Task: find which of 9 crystals that contain oxygen has a maximum zone-centre phonon frequency without LO shift of 571.1 cm⁻¹, within 9.0 cm⁻¹. The maximum zone-centre phonon frequency without LO shift is calculated for one candidate at a time, with MACE-MPA-0 in MACE 0.3.16. The mean atomic mass of each candidate is already known:

<table>
<tr><th>candidate</th><th>structure</th><th>mean atomic mass (u)</th></tr>
<tr><td>YNbZn2O6</td><td>Cc</td><td>40.86</td></tr>
<tr><td>TaNbAl2O8</td><td>I-4m2</td><td>37.98</td></tr>
<tr><td>Ba2SrRuO6</td><td>R-3</td><td>55.93</td></tr>
<tr><td>Li2NbSbO6</td><td>R-3</td><td>32.45</td></tr>
<tr><td>Ba2SrTi3O9</td><td>Cmmm</td><td>43.32</td></tr>
<tr><td>La2YAl3O9</td><td>P4/mmm</td><td>39.44</td></tr>
<tr><td>RuPbO4</td><td>P-42_1m</td><td>62.04</td></tr>
<tr><td>ZrTiGe2O6</td><td>I4mm</td><td>38.03</td></tr>
<tr><td>Ba3Sc2O6</td><td>I4/mmm</td><td>54.35</td></tr>
</table>

Earlier results for crystals that contain oxygen show that a higher mean atomic mass mostly goes with a lower maximum zone-centre phonon frequency without LO shift. This guides the choice.

Start: Li2NbSbO6, with a maximum zone-centre phonon frequency without LO shift of 802.1 cm⁻¹. Above target. Next candidate: Ba3Sc2O6, whose mean atomic mass is higher at 54.35 u. Result: 613.3 cm⁻¹. The last two results, on a straight line, point to a mean atomic mass of about 59.25 u. RuPbO4 (62.04 u) is nearest and gives 573.4 cm⁻¹. That matches the target of 571.1 cm⁻¹. This is the crystal sought.